### A search through crystals of four elements for a wanted value of shear modulus

Calculations with PET-OMat-S+D3(BJ) in UPET 0.3.1, one candidate at a time, are used to find which of 13 crystals of four elements has a shear modulus of 41 GPa, within 1 GPa.

Earlier calculations give the mean nearest-neighbour distance of each candidate, listed in the table below.

```
candidate     structure  mean nearest-neighbour distance (Å)
RbKIBr           P4/mmm                               3.4695
Bi3Sb3Te5Se4         Cm                               2.9419
WMoTe2Se2         P-6m2                               2.6295
BiSb3Te3S3           Cm                               2.8493
MnBi2Te2Se2        R-3m                               2.8657
In8Te2Se3S3        P3m1                               2.6671
Y2ScInN4           C2/m                               2.3265
InBAsN             Amm2                               1.7304
AlGaInP3             Cm                               2.3866
SrLiTiH6          F-43m                               1.9570
ZrHfSnSe6          P3m1                               2.6936
Ag2BiSbS4          C2/m                               2.7415
Ga4In2Sb3As3       P3m1                               2.5490
```

We can be guided by a trend seen before in crystals of four elements: those with a larger mean nearest-neighbour distance mostly have a lower shear modulus.

1. The first candidate is In8Te2Se3S3, and its shear modulus comes out as 15 GPa.
2. The value falls short, which points to a crystal with a smaller mean nearest-neighbour distance. For Y2ScInN4 (mean nearest-neighbour distance 2.3265 Å) the calculation yields 106 GPa.
3. A straight line through the last two results puts the target at a mean nearest-neighbour distance of about 2.5698 Å. Of the remaining crystals, Ga4In2Sb3As3 comes nearest (2.5490 Å), and it gives 28 GPa.
4. Since the value is too low, we look for a smaller mean nearest-neighbour distance. AlGaInP3, at 2.3866 Å, gives 41 GPa.

That matches the target of 41 GPa, and the search is complete.